## Search over strain along [001] under uniaxial stress for the wanted birefringence of SiO2 (rutile)

We want the strain along [001] under uniaxial stress at which the birefringence of SiO2 (rutile) comes to 0.062, give or take 0.001, and we are finding it with PBEsol in Quantum ESPRESSO. Runs are only possible at 0, +1, +2 and +3 %.

The first run, at +3 %, gives 0.069. A value that is too high from the very end of the range narrows things down to one side. Our next run therefore used +1 %, and it returned 0.055. A straight line through the last two runs reaches the target at about +2.0 %. The nearest setting we can use is +2 %, which gives 0.062. We are now within the tolerance of the target, so no further runs are needed. In total the search took three runs.